## Selection of a crystal with a target minimum direct gap from crystals of space group P-4m2

Calculations with HSE06 in the unnamed code are used to identify which of 10 crystals of space group P-4m2 has a minimum direct gap of 0.94 eV, within 0.10 eV. The candidates are treated one at a time. The crystal structures used here had previously been relaxed with PBE. The following table gives the mean atomic mass of every candidate, which is known in advance.

```
candidate     mean atomic mass (u)
YNbSe2O2                        62
Ga2AsP                          61
ZrTiO4                          34
GaInAsP                         73
ScTaO4                          48
Ga2SbAs                         84
SiGe3                           61
Al2AsP                          40
In2AsP                          84
Cs3RbPt2Cl12                    72
```

The choice is guided by earlier results for crystals of space group P-4m2, in which those with a higher mean atomic mass mostly have a smaller minimum direct gap.

The first candidate is Cs3RbPt2Cl12, whose minimum direct gap comes out as 3.43 eV. With the value too high, Ga2SbAs is chosen next for its higher mean atomic mass of 84 u. Its result is 0.39 eV. This is too low, so a crystal with a lower mean atomic mass is taken next: GaInAsP, whose mean atomic mass is 73 u. It gives 1.00 eV. The result matches the target of 0.94 eV, so this is the crystal that was looked for.